The aim is to identify which of 11 crystals that contain aluminium has a heat capacity at 300 K of 19.4 J/(K·mol of atoms), within 0.1 J/(K·mol of atoms). The heat capacity at 300 K is calculated for one candidate at a time with PET-OMAD-S in UPET 0.3.1. The mean nearest-neighbour distance of each candidate is known from earlier calculations and is listed below.

| candidate | structure | mean nearest-neighbour distance (Å) |
|---|---|---|
| AlNi | C2/m | 2.441 |
| Al2InAs3 | Imm2 | 2.482 |
| AlGa2P3 | P3m1 | 2.357 |
| Al2InSbP2 | P3m1 | 2.468 |
| AlRu2Mo | Heusler | 2.621 |
| Al3GaP4 | P-43m | 2.364 |
| BaAlGeH | P3m1 | 2.150 |
| HfAlPd2 | P6_3/mmc | 2.628 |
| AlIn3P4 | P-4m2 | 2.482 |
| Al3GaAs3P | R3m | 2.419 |
| AlIn2N3 | P-3m1 | 2.200 |

Earlier results for crystals that contain aluminium show that those with a larger mean nearest-neighbour distance mostly have a higher heat capacity at 300 K. This is used to guide the choice of candidates.

A first calculation for AlNi gave a heat capacity at 300 K of 22.6 J/(K·mol of atoms). To bring the value down, the search moved to a smaller mean nearest-neighbour distance: BaAlGeH, with 2.150 Å, gave 19.4 J/(K·mol of atoms). The value falls within the tolerance, so the search was stopped at this crystal.